You wanted to know at which biaxial strain in the (001) plane Sr2CaRuO6 (I4/m) has a volume per atom of 13.00 Å³, to within 0.02 Å³. I ran HSE12s in the unnamed code at several settings to find out. For the setting itself, the options are limited to -2.4, -1.6, -0.8 and 0 %.

The run at −0.8 % came first, with 13.15 Å³. With the current value too high, and given that stretching a crystal usually gives it more volume, the sensible next step was −1.6 %. It produced 13.00 Å³. That was close enough, so the search ended after two runs.